Calculations with r2SCAN+rVV10 in VASP were used to determine the number of layers for which CdCl2 (P-4m2) reaches an effective electron mass of 0.46 mₑ, within 0.01 mₑ. Calculations are available only at 1, 2, 3 and 5 layers, so the answer is limited to these settings.

At 3 layers, the starting point, the result is 0.42 mₑ. The value is below the target, but a single run gives no direction, so we tried 5 layers next and obtained 0.39 mₑ. The value moved away from the target, and the next run was therefore at 2 layers, on the opposite side. It gives 0.46 mₑ. That is close enough to the target, 0.46 mₑ, and the search stops here after three runs.